The exercise asked at which biaxial strain in the (001) plane the strain normal to the plane of Cd6Te3SeS2 (Cm) reached 1.2 %, within 0.2 %. Calculations with LDA in VASP 6.6.1 were used to answer it. Runs could be carried out only at -2, -1, +1 and +2 %, so the search was restricted to these settings.

A first run was made at -2 %. It gave 2.4 %.

The result so far was too high. Since a crystal that is stretched in a plane usually gets thinner across it, the next run used -1 %, which gave 1.2 %. With the result inside the tolerance around the target of 1.2 %, the search finished after two runs.